## Finding a crystal with a set mean nearest-neighbour distance among crystals of four elements

The task was to find, among 12 crystals of four elements, one whose mean nearest-neighbour distance was 2.38 Å within 0.02 Å. Candidates were calculated one at a time with SevenNet-l3i5+D3(BJ) in SevenNet 0.13.0. The known mean atomic mass of all candidates is given below.

| candidate | structure | mean atomic mass (u) |
|---|---|---|
| YScInN3 | Imm2 | 48 |
| AlGaIn2S6 | R3 | 52 |
| BaTi2PbO6 | Imm2 | 54 |
| Zn3CdHgS5 | R3m | 67 |
| Hf2PS2Cl | Pm | 81 |
| NaLaZr2O6 | I-42m | 44 |
| Zn4Cd3Se3S4 | R3m | 69 |
| Sr2ScNbO6 | C2/c | 41 |
| Sr2SnPbF8 | P4mm | 54 |
| HfSnSe2S2 | P3m1 | 87 |
| Na2TaNbO6 | P4mm | 42 |
| Sr2HfTiO6 | P4mm | 50 |

The choice was guided by earlier results for crystals of four elements: a higher mean atomic mass mostly went with a larger mean nearest-neighbour distance. The search began with Hf2PS2Cl, at 2.52 Å. The result was above the target, so Zn3CdHgS5 came next, at a lower mean atomic mass of 67 u. It gave 2.37 Å. This crystal was the one sought, which ended the search.